### Which biaxial strain in its plane gives VClO (single layer) the work function we want?

The task is to find the biaxial strain in its plane at which VClO (single layer) has a work function of 5.273 eV, within 0.020 eV, using LDA calculations in Quantum ESPRESSO. The atoms sit where a prior relaxation with PBEsol placed them. The search is confined to -2.4, -1.2, 0, +1.2 and +2.4 %, as these are the only settings at which runs can be made.

The search opens at 0 %, with a result of 5.351 eV. Too high, then. To learn which way the value moves, a second calculation at +1.2 % follows, and it yields 5.433 eV. A linear estimate puts the target at about -1.1 %. With -1.2 % as the closest available setting, the calculation returns 5.264 eV. Close enough: the search is complete.